Adjusting biaxial strain in the (11-20) plane to reach a target volume per atom in Mg2ZnO3 (P-3m1)

For Mg2ZnO3 (P-3m1), the biaxial strain in the (11-20) plane is varied until the volume per atom comes to 9.507 Å³ within 0.010 Å³, with each run calculated by PBEsol in VASP 6.6.1. For now, the runs are limited to the settings -1, -0.5, 0, +0.5 and +1 %.

At 0 %, the first result is 9.472 Å³.

The value so far is too low. Because stretching a crystal usually gives it more volume, the next run uses +0.5 %, which gives 9.539 Å³.

Neither 0 % nor +0.5 % is close enough, although these neighbouring settings give results on either side of 9.507 Å³. Of the two, +0.5 % is closer, at 9.539 Å³. A linear estimate between them reaches the target at roughly +0.26 %.